### Finding the biaxial strain in the (111) plane that gives AlN (rock salt) a set band gap

ABINIT 10.8.3 calculations with G0W0@PBE guide the search. The target is a band gap of 5.598 eV for AlN (rock salt), within 0.030 eV. We vary the biaxial strain in the (111) plane. All structures are first relaxed with r2SCAN. Only then do we compute the values. Only a fixed set of settings is available: -1.6, -0.8, 0, +0.8 and +1.6 %.

The search starts at 0 %, with a result of 6.126 eV.
Too high. To find the direction we need a second point. At +0.8 % the result is 5.849 eV.
A straight line through the last two runs reaches the target at about +1.52 %. The nearest available setting is +1.6 %. It gives 5.598 eV.
This lies within the tolerance of the target, so the search ends.

The table below gives the runs in the sequence they were made.

```
strain (%)  band gap (eV)
0                   6.126
0.8                 5.849
1.6                 5.598
```